Among 14 crystals of space group I4_1/amd, we seek one whose formation energy is -1.2776 eV/atom, within 0.1000 eV/atom. Calculations with PBEsol in VASP check the candidates one at a time.

Here are the candidates with their mean atomic mass, which is already known.

| candidate | mean atomic mass (u) |
|---|---|
| NaCr2O4 | 27.28 |
| SbO2 | 51.25 |
| NbCu | 78.23 |
| Sb2Se | 107.50 |
| NbS2 | 52.34 |
| LiBiTe2 | 117.78 |
| NaLaO2 | 48.47 |
| ZrHfN2 | 74.43 |
| SiGe2 | 57.78 |
| NbAl | 59.94 |
| NaScO2 | 24.99 |
| NbIn | 103.86 |
| As2Se | 76.27 |
| Bi2Se | 165.64 |

The choice follows a trend seen in earlier results for crystals of space group I4_1/amd. In these crystals, the formation energy mostly rises with the mean atomic mass. A higher mean atomic mass usually means a higher formation energy.

1. The first candidate is NbAl. Its formation energy comes out at -0.2424 eV/atom.
2. Too high. NaScO2 has a lower mean atomic mass, namely 24.99 u, so it comes next. It gives -2.8569 eV/atom.
3. Draw a straight line through the last two points. It reaches the target at a mean atomic mass of roughly 46.10 u. NaLaO2, at 48.47 u, is the closest match left. It gives -2.7472 eV/atom.
4. To bring the value up, we need a higher mean atomic mass. SiGe2 has 57.78 u and gives 0.0103 eV/atom.
5. A straight line through the last two results puts the target at a mean atomic mass of about 53.43 u. Of the crystals left, NbS2 comes closest, at 52.34 u. It gives -0.9528 eV/atom.
6. To bring the value down, we need a lower mean atomic mass. SbO2 has 51.25 u and gives -1.2758 eV/atom.

That is close enough to -1.2776 eV/atom. The search among the crystals ends here.